La2AuIrSi2 (Imm2): the strain along [100] under uniaxial stress that gives a wanted volume per atom

At which strain along [100] under uniaxial stress does the volume per atom of La2AuIrSi2 (Imm2) reach 21.65 Å³, within 0.03 Å³? Calculations with PBEsol in VASP answer this. The possible settings are -3, -1.5, 0, +1.5 and +3 %, and no others.

First result: 21.91 Å³, at 0 %.
The value so far is too high. Since stretching a crystal usually gives it more volume, the next setting is -3 %, which gives 21.66 Å³.
The target, 21.65 Å³, is met within tolerance, and the search ends.